## Crystals of space group P-6m2: finding a match for a target density

Here we have 12 crystals of space group P-6m2, and we want the one whose density is 5.2 g/cm³, within 0.4 g/cm³. We'll compute density candidate by candidate with PBE in CP2K 2026.2. Here's the mean atomic mass of each candidate, which we already know:

```
candidate  mean atomic mass (u)
GaIr2Pb                  165.34
CdSiN2                    42.13
SrCaO2                    39.92
HfTaGaCo3                100.99
ZnGa2PbO6                 50.80
Mg3CdS4                   39.20
WMoN2                     76.95
NbW4C5                    88.83
ScGaIn2O6                 44.03
Li2HfMoO4                 44.04
Pt2SeS                   125.30
NiCuSn2                   89.91
```

So to pick the next candidate, we lean on what earlier results show for crystals of space group P-6m2: those with a higher mean atomic mass mostly have a higher density. First up is Mg3CdS4: 2.8 g/cm³. Too low. Next is ZnGa2PbO6, whose mean atomic mass is higher at 50.80 u, and it gives 6.7 g/cm³. The linear estimate from the last two results says mean atomic mass should be about 46.34 u. We take Li2HfMoO4, with 44.04 u, the closest left, and get 7.3 g/cm³. So Li2HfMoO4 took us further from the target, even though mean atomic mass said otherwise. Mean atomic mass is only a rough guide, and the search continues. Since the result is above the target, we pick SrCaO2 with its lower mean atomic mass of 39.92 u. That gives 4.2 g/cm³. Since the result is below the target, we pick ScGaIn2O6 with its higher mean atomic mass of 44.03 u. That gives 5.7 g/cm³. The value being too high, the search turns to CdSiN2, which has a lower mean atomic mass (42.13 u). Its calculated value is 5.3 g/cm³. This crystal fits, and the search ends after six runs.